Tuning the density of Rb2S3N2O3 (Pm) by varying the share of S replaced by Se

The task is to find the share of S replaced by Se that gives Rb2S3N2O3 (Pm) a density of 3.138 g/cm³ within 0.030 g/cm³. Each run is a PBEsol calculation in VASP. Runs are restricted to the following settings: 0, 33.3, 66.7 and 100 %.

A first calculation at 66.7 % returns 3.051 g/cm³. The result lies below the target, so a second point is needed to find the direction. At 100 % the value is 3.148 g/cm³. With this result inside the tolerance, the search is complete after two runs.